Our aim was to tune the biaxial strain in the (10-10) plane until the volume per atom of CaAuSb (P6_3mc) came within 0.040 Å³ of 25.419 Å³. All runs were done in VASP 6.6.1 with r2SCAN-L. The runs were limited to 0, +0.8, +1.6 and +2.4 %, so no other settings were available to us.

We started at 0 % and got 25.155 Å³. Since stretching a crystal usually gives it more volume and our value was too low, it made sense to try +1.6 % next. That run gave 25.666 Å³.

A linear estimate based on the last two runs gives about +0.83 %. We ran +0.8 %, as close to that as possible, and obtained 25.407 Å³. This is close enough to 25.419 Å³, and we are done after three runs.